Which thickness of a film with (10-10) faces brings the minimum direct gap of GaAs (wurtzite) to 1.877 eV? We accept anything within 0.050 eV. To find out, we run LDA in GPAW. Nothing between the listed points is computed. The available settings are 3.4, 6.9, 10.3 and 13.7 Å.

First try: 10.3 Å. That gives 0.984 eV.

Too low. With only one point, the direction is unclear. A second run at 13.7 Å gives 0.833 eV.

That made things worse. So we try 6.9 Å instead, going the other way. It gives 1.128 eV.

That step went the right way, but not far enough. So we go further, to 3.4 Å. It gives 1.899 eV.

This meets the target 1.877 eV within the tolerance. No more runs are needed.